Calculations with PBE in Quantum ESPRESSO 7.5 determine the biaxial strain in its plane at which the ionisation energy of ZrSn2S6 (single layer) comes to 6.70 eV, within 0.01 eV. Settings other than -1, -0.5, 0, +0.5 and +1 % are not available.

Starting at 0 % gives 6.65 eV.

Too low, with no direction known from one run. A second run at +1 % gives 6.70 eV. The result is within the tolerance, so the search stops here, after two runs.